**The share of Al replaced by Sc at which Al4GaInN6 (Cm) reaches a target lattice parameter b**

We look for the share of Al replaced by Sc at which the lattice parameter b of Al4GaInN6 (Cm) reaches 3.18 Å within 0.02 Å, and answer this with PBEsol calculations in VASP 6.6.1. Only the settings 0, 25, 50, 75 and 100 % are open to calculation.

At 75 %, the first run yields 3.39 Å. The result exceeds the target, but one run alone does not indicate the direction. A second run at 25 % gives 3.24 Å. A straight line through the last two runs reaches the target at about 5 %. The nearest available setting is 0 %, and it gives 3.18 Å. With this value inside the tolerance, no further run is needed.